Calculations with PET-OMat-S in UPET 0.3.1 are used to find at which biaxial strain in the (11-20) plane the in-plane stress of GaCuSeS (P3m1) comes to −0.60 GPa, within 0.08 GPa. The choice of setting is limited to -1, -0.5, +0.5 and +1 %.

First run: +1 %, giving 0.88 GPa.

The last result is too high, and more stretching needs more tensile stress. The next setting is −0.5 %. It yields −0.44 GPa.

That moved toward the target but fell short. At −1 %, further on, the result is −0.84 GPa.

Between −1 % and −0.5 % there is no further setting to try. Their results enclose −0.60 GPa, yet neither is within the tolerance. The closer one is −0.5 %, at −0.44 GPa. A linear estimate places the target near −0.70 %.